Out of 10 crystals of space group Cm, we want the one with a shear modulus of 41 GPa within 5 GPa. The shear modulus comes from PET-OMat-S calculations in UPET, done candidate by candidate. The following table collects the mean nearest-neighbour distance of the candidates from earlier calculations.

| candidate | mean nearest-neighbour distance (Å) |
|---|---|
| Zn2HgPbTe4 | 2.75 |
| Hf2TaNb2CN4 | 2.18 |
| FeCoB | 2.12 |
| CrW2MoN4 | 2.11 |
| Al4GaAs5 | 2.48 |
| SiSn4Pb3 | 2.81 |
| MnCo2NiB2 | 2.12 |
| NiCu2Ru | 2.52 |
| Al2InB3Sb3As3 | 2.31 |
| WMoSi2Ge2 | 2.64 |

Earlier results for crystals of space group Cm show that those with a larger mean nearest-neighbour distance mostly have a lower shear modulus. We use this to guide the choice among the candidates. First up is FeCoB, with a result of 124 GPa. To bring the value down we choose a larger mean nearest-neighbour distance: Al4GaAs5 has 2.48 Å and gives 40 GPa. This is within the tolerance, so the search ends with this crystal after two runs.